For TiNiSi2 (P4/mmm), the in-plane stress should reach 4.1 GPa, within 0.5 GPa. The biaxial strain in the (110) plane needed is found with PET-OMAD-S in UPET. Calculations are available only at -1.5, -0.75, +0.75 and +1.5 %.

The first run, at +0.75 %, gives 2.3 GPa. +1.5 % comes next and gives 4.4 GPa. It was chosen because the value so far is too low and more stretching needs more tensile stress. This meets the target of 4.1 GPa within the tolerance after two runs.